Matching a target Drude plasma energy in ZnCu (CsCl type) by varying the pressure

The task is set for ZnCu (CsCl type). At which pressure does its Drude plasma energy come to 9.657 eV, within 0.010 eV? Calculations with revPBE+D3(BJ) in VASP are used to answer this. For the structures, an earlier relaxation with PBE was used. Only the settings 0, 2.5, 5, 7.5 and 10 GPa are available for runs.

The first run is made at 5 GPa. It gives 9.720 eV.

Too high a value is obtained. One run does not show the direction. A second run is therefore made at 2.5 GPa, with 9.662 eV. This is within the tolerance, and the search ends.